Task: which of 10 crystals of three elements has a formation energy of −1.95 eV/atom, within 0.03 eV/atom? We calculate the formation energy with PBEsol in VASP, one candidate at a time.

Earlier calculations provide one more number per candidate, the mean nearest-neighbour distance. See the table.

\begin{tabular}{lr}
\hline
candidate & mean nearest-neighbour distance (Å) \\
\hline
CdPbTe2 (Imma) & 3.0652 \\
PtGeO2 (R-3m) & 2.0326 \\
MgSn2Bi2 (R-3m) & 3.0490 \\
MnNiAs (Pmm2) & 2.3439 \\
AlIn2Sb3 (Cc) & 2.7201 \\
WSiO4 (Pnna) & 1.8177 \\
Ag8Sb3As (P4mm) & 2.7634 \\
Pd4Se3O (I-42m) & 2.2330 \\
YInN2 (Pm) & 2.3412 \\
AlCu2Ag (Heusler) & 2.5977 \\
\hline
\end{tabular}

Among crystals of three elements, the formation energy is mostly higher where the mean nearest-neighbour distance is larger. This is known from earlier results. We choose candidates with it in mind. The first candidate is AlIn2Sb3. The calculation gives −0.09 eV/atom. Too high. We move to a smaller mean nearest-neighbour distance and choose WSiO4, whose mean nearest-neighbour distance is 1.8177 Å. The result is −1.96 eV/atom. The search ends here, after two runs. This is the crystal we looked for.